The goal is the pressure that brings the density of MoC (WC type) to 8.75 g/cm³, with a tolerance of 0.01 g/cm³. The runs use PBE in VASP. Only the settings 0, 3, 6, 9 and 12 GPa are available for runs.

Starting at 0 GPa, the calculation gives 8.60 g/cm³.

The current result is too low, and pressure raises the density. The next run therefore uses 3 GPa and yields 8.68 g/cm³.

A linear estimate from the last two runs puts the target near 5.6 GPa. We run at 6 GPa, the closest available setting, and obtain 8.75 g/cm³.

That is within the tolerance, which ends the search after three runs.

The table below lists all runs described above in the order in which they were made.

| pressure (GPa) | density (g/cm³) |
|---|---|
| 0 | 8.60 |
| 3 | 8.68 |
| 6 | 8.75 |